**Finding the right strain along [100] under uniaxial stress for a chosen volume per atom in HfSi (Pnma)**

At which strain along [100] under uniaxial stress does the volume per atom of HfSi (Pnma) reach 16.959 Å³, within 0.010 Å³? Calculations with rev-vdW-DF2 in CP2K 2026.2 can answer this. Runs were possible at a fixed set of settings only. These were -2, -1, 0, +1 and +2 %.

At +1 %, the calculation gives 17.094 Å³. The current value is too high. Here the physics helps, since stretching a crystal usually gives it more volume. The next setting is therefore −1 %. It gives 16.954 Å³. The value is within the tolerance. No further runs are needed.